Calculations with MACE-MPA-0 in MACE 0.3.16, one candidate at a time, are used to find which of 9 crystals that contain nitrogen has a mean nearest-neighbour distance of 2.15 Å, within 0.01 Å.

The table below lists the candidates with their mean atomic mass, which is already known.

| candidate | mean atomic mass (u) |
|---|---|
| Pb3PN (Pm-3m) | 133 |
| AlIn5PN5 (P3m1) | 59 |
| MgAl2N2 (R-3m) | 21 |
| Y2Sc2Ga2InN7 (Imm2) | 44 |
| TiRuMo2N4 (P3m1) | 50 |
| Al5InPN5 (P3m1) | 29 |
| ZrHfCN (P2_1/m) | 74 |
| Hf2W3N5 (R-3m) | 98 |
| Si5CN8 (R-3m) | 19 |

Among crystals that contain nitrogen, a higher mean atomic mass mostly goes with a larger mean nearest-neighbour distance, according to earlier results. This helps us choose the next candidate. The first candidate is Al5InPN5, and its mean nearest-neighbour distance comes out as 1.94 Å. Since the value is too low, we look for a higher mean atomic mass. AlIn5PN5, at 59 u, gives 2.15 Å. This crystal meets the requirement, and we stop here after two runs.